Goal: a mean nearest-neighbour distance of 2.6071 Å for InAs (zinc blende), within 0.0030 Å, set by pressure. All runs are PET-MAD-S 1.6 calculations in UPET 0.3.1. Only the following settings are available for runs: 0, 1, 2, 3 and 4 GPa.

Run 1 is at 0 GPa: 2.6426 Å. Pressure usually brings the atoms closer together. As the value is too high, 2 GPa is the next setting to try. It gives 2.6132 Å. Continuing in the same direction to 4 GPa gives 2.5879 Å. The target lies between the results at 2 GPa and 4 GPa. The next run, at 3 GPa, gives 2.6001 Å. Look at 2 GPa and 3 GPa. No other setting lies between them. The target of 2.6071 Å falls between their results. But both results miss the tolerance. So the search ends with 2 GPa as the closest, at 2.6132 Å. Drawing a straight line between the two results gives about 2.5 GPa.

Below, the runs appear in the order in which they were made, with their results.

\begin{tabular}{lr}
\hline
pressure (GPa) & mean nearest-neighbour distance (Å) \\
\hline
0 & 2.6426 \\
2 & 2.6132 \\
4 & 2.5879 \\
3 & 2.6001 \\
\hline
\end{tabular}